The task is to find the share of Na replaced by Li that gives NaYS2 (R-3m) a Debye temperature of 370.0 K within 1.0 K. Each run is a PBEsol calculation in VASP. Calculations can only be done at 0, 33.3, 66.7 and 100 %.

A first calculation at 66.7 % returns 373.3 K. That is too high, and one run does not show which way to go, so the second run is at 33.3 %. It gives 368.1 K. Neither 33.3 % nor 66.7 % gets within the tolerance of the target value 370.0 K, although the target lies between their results and no setting lies between them. 33.3 % is nearer, at 368.1 K. Linear interpolation between the two gives about 46 %.